# The transverse strain of Zr2HfCo6Si6 (C2/m) as a function of strain along [100] under uniaxial stress: locating a target value

We look for the strain along [100] under uniaxial stress that brings the transverse strain of Zr2HfCo6Si6 (C2/m) to 0.43 %, allowing a tolerance of 0.04 %. The calculations use LDA in SIESTA. Since calculations could be done at -1.5, -0.75, +0.75 and +1.5 % only, the question must be answered among these values.

The first run, at +1.5 %, gives −0.41 %.

At present the result is too low. We know that a crystal that is stretched in one direction usually shrinks across it, and this points towards +0.75 %. That setting gives −0.21 %.

Fitting a straight line to the last two runs puts the target at about −1.65 %. We take −1.5 %, as close as we can get, and find 0.46 %.

The result is therefore acceptable and no further runs are needed.